We look among 9 crystals that contain titanium for a density of states near the Fermi level of 0.35 states/eV per atom, within 0.02 states/eV per atom. The density of states near the Fermi level is computed for a single candidate at a time, using PBE+D2 in Quantum ESPRESSO. Before these calculations, the structures had been relaxed with PBE.

Here are the candidates with their mean atomic mass, which is already known.

```
candidate	structure	mean atomic mass (u)
TiMoH	Cm	48.27
TiNbCN	R3m	41.70
TiMoN2	P-6m2	42.96
TiNbRu2	Pmma	85.73
TiAlCo2	P4/mmm	48.18
TiSi	Pnma	37.98
Ti2MnFe	P4/mmm	51.63
TiAlMo6	Pm-3	81.32
TiMo7	P2/m	89.94
```

Among crystals that contain titanium, a higher mean atomic mass mostly goes with a higher density of states near the Fermi level, according to earlier results. The search uses this to pick the next candidate. First up is TiSi, with a density of states near the Fermi level of 0.31 states/eV per atom. Too low. TiMoN2 has a higher mean atomic mass, namely 42.96 u, so it comes next. It gives 0.34 states/eV per atom. This is the crystal the search was looking for.